The strain normal to the plane of BaMnAsP (I4/mmm) is to be brought to -0.3 % (tolerance 0.1 %) by varying the biaxial strain in the (110) plane. Each run uses PBEsol in VASP 6.6.1. Only the following settings are open for runs: -1.6, -0.8, +0.8 and +1.6 %.

Starting at -1.6 %, the result is 0.8 %. With the value too high, +0.8 % is taken next, since a crystal that is stretched in a plane usually gets thinner across it. Obtained: -0.3 %. The target was -0.3 %, and this result is within tolerance. Done.